# Target density of states at the Fermi level: a search through elemental crystals

Task: find which of 12 elemental crystals had a density of states at the Fermi level of 1.30 states/eV per atom, within 0.07 states/eV per atom. The density of states at the Fermi level was calculated with PBE in the unnamed plane-wave code, one candidate at a time. Earlier calculations had given the volume per atom for every candidate. These values are listed below.

```json
[
  {"candidate": "Pd", "structure": "fcc", "volume per atom (Å³)": 15.3},
  {"candidate": "Rh", "structure": "fcc", "volume per atom (Å³)": 14.0},
  {"candidate": "Sb", "structure": "bcc", "volume per atom (Å³)": 27.2},
  {"candidate": "Co", "structure": "fcc", "volume per atom (Å³)": 10.9},
  {"candidate": "Fe", "structure": "fcc", "volume per atom (Å³)": 10.5},
  {"candidate": "Fe", "structure": "bcc", "volume per atom (Å³)": 11.4},
  {"candidate": "Ta", "structure": "bcc", "volume per atom (Å³)": 18.3},
  {"candidate": "Sn", "structure": "diamond", "volume per atom (Å³)": 36.8},
  {"candidate": "Bi", "structure": "bcc", "volume per atom (Å³)": 31.5},
  {"candidate": "Ti", "structure": "bcc", "volume per atom (Å³)": 17.3},
  {"candidate": "Ni", "structure": "fcc", "volume per atom (Å³)": 10.9},
  {"candidate": "In", "structure": "bcc", "volume per atom (Å³)": 27.7}
]
```

Earlier results for elemental crystals showed that those with a larger volume per atom mostly had a lower density of states at the Fermi level. This guided the choice of candidates. Run 1 was on Pd. The density of states at the Fermi level came to 2.58 states/eV per atom. Result too high. Moved to a larger volume per atom with Bi (31.5 Å³): 0.69 states/eV per atom. A straight line through the last two results put the target at a volume per atom of about 26.3 Å³. Of those left, Sb came nearest (27.2 Å³) and gave 0.63 states/eV per atom. For Sb, the result moved away from the target, against the expected trend. The volume per atom alone did not settle it. The search was continued. Since the value was too low, the next candidate needed a smaller volume per atom. Ta, at 18.3 Å³, was run and gave 1.31 states/eV per atom. Its result lay within the tolerance, so this was the crystal looked for. The search ended after four runs.